### Locating a wanted transverse speed of sound among crystals that contain strontium

Calculations with PET-OMAD-S in UPET search 12 crystals that contain strontium for a transverse speed of sound of 1.795 km/s, within 0.050 km/s, one candidate at a time.

For each candidate, earlier calculations already provide the volume per atom. The following table summarises these values.

| candidate | volume per atom (Å³) |
|---|---|
| BaSr3Te4 (Pm-3m) | 37.62 |
| Sr2Sn (Pnma) | 36.50 |
| SrAs2O6 (P-31m) | 12.72 |
| BaSr3Li4P4 (C2/m) | 22.36 |
| SrMg2InSn (I4mm) | 27.25 |
| SrMg2As2 (P-3m1) | 24.55 |
| SrH2 (Pnma) | 14.25 |
| Sr4Te3Se (Pm-3m) | 34.49 |
| SrAuSb (P6_3/mmc) | 27.23 |
| Sr3PbSe4 (Pm-3m) | 29.46 |
| Sr2CaMgCu4P4 (C2/m) | 18.17 |
| SrCa (P4/mmm) | 45.91 |

Among crystals that contain strontium, a larger volume per atom mostly goes with a lower transverse speed of sound, as earlier results show. The search uses this to pick candidates.

First in line is SrAuSb, with a calculated transverse speed of sound of 1.931 km/s.

Since the value is too high, the search moves to SrMg2InSn, whose volume per atom is larger at 27.25 Å³. Its result is 2.199 km/s.

For SrMg2InSn, the value moves the wrong way despite its volume per atom, which shows the limits of the rule of thumb. The search continues. To bring the result down, the next candidate is Sr4Te3Se, whose volume per atom of 34.49 Å³ is larger. It gives 2.141 km/s.

That is too high, so the next candidate has a larger volume per atom: BaSr3Te4, at 37.62 Å³. It gives 1.961 km/s.

To bring the result down, the next candidate is SrCa, whose volume per atom of 45.91 Å³ is larger. It gives 1.803 km/s.

This crystal fits the target of 1.795 km/s, and the search concludes after five runs in total.